Among 11 crystals of three elements, we search for one with a Debye temperature of 253.1 K within 10.0 K, calculating each candidate separately with BLYP in SIESTA.

The volume per atom of each candidate is known from earlier calculations and is listed in the table below.

| candidate | structure | volume per atom (Å³) |
|---|---|---|
| Sc2PI3 | P4/mmm | 31.97 |
| CaZrP2 | R-3m | 22.27 |
| HfWO4 | P4/mmm | 10.91 |
| Zn4S3O | P-43m | 19.09 |
| NaTaO3 | cubic perovskite | 12.85 |
| TiSiO4 | F-43m | 21.46 |
| Zn2SO | P-4m2 | 16.75 |
| KTaO3 | cubic perovskite | 13.35 |
| MgZrN2 | P3m1 | 13.38 |
| Sc2PBr3 | P4/mmm | 26.73 |
| CaZrSb2 | R-3m | 29.97 |

Among crystals of three elements, a larger volume per atom has mostly come with a lower Debye temperature in earlier results. The search used this to decide which candidate to try.

1. The first calculation, for Zn4S3O, gives 366.4 K.
2. The result is above the target, so we choose a crystal with a larger volume per atom, namely Sc2PBr3 (26.73 Å³). It gives 310.1 K.
3. Too high, so a crystal with a larger volume per atom is tried: CaZrSb2, at 29.97 Å³, which gives 249.9 K.

This crystal meets the target within the tolerance, which ended the search after three runs.